Goal: find the biaxial strain in the (100) plane at which Al8NiCuMo2 (P4/mmm) has a volume per atom of 16.945 Å³, within 0.030 Å³. We use PBEsol calculations in VASP. The data set covers -3.6, -2.4, -1.2 and 0 % and no other settings.

First run: at 0 %, 17.159 Å³. The value so far is too high. Since stretching a crystal usually gives it more volume, the next run uses -2.4 %. It gives 16.757 Å³.

A straight line through the last two runs reaches the target at about -1.3 %. The nearest available setting is -1.2 %. It gives 16.950 Å³. This matches the target of 16.945 Å³ within the tolerance. The search stops after three runs.